Our target is a formation energy of −0.1466 eV/atom, with a tolerance of 0.0100 eV/atom. The candidates are 10 crystals of space group Cm that contain arsenic. We compute their formation energies one by one with PBEsol in VASP.

The mean atomic mass of each candidate is already known. It is listed below.

```
candidate    mean atomic mass (u)
AlGa4BAs6                   63.85
Al2InAs3                    65.59
Al2GaIn2As5                 72.79
Al3Ga4As3N4                 45.76
In4SbAs3                   100.73
AlGa3InAs4P                 68.16
Ga3B3AsN5                   32.21
Ga5As3P2                    63.53
In5As3P2                    86.08
Al5As3P2                    42.16
```

Among crystals of space group Cm that contain arsenic, a higher mean atomic mass mostly goes with a higher formation energy. This is known from earlier results. It helps us choose the next candidate.

1. Step 1: calculate Al5As3P2. The result is −0.4862 eV/atom.
2. This is too low. So we choose a crystal with a higher mean atomic mass: In4SbAs3, with 100.73 u. It gives −0.1500 eV/atom.

This lies within the tolerance. The search therefore stops at this crystal.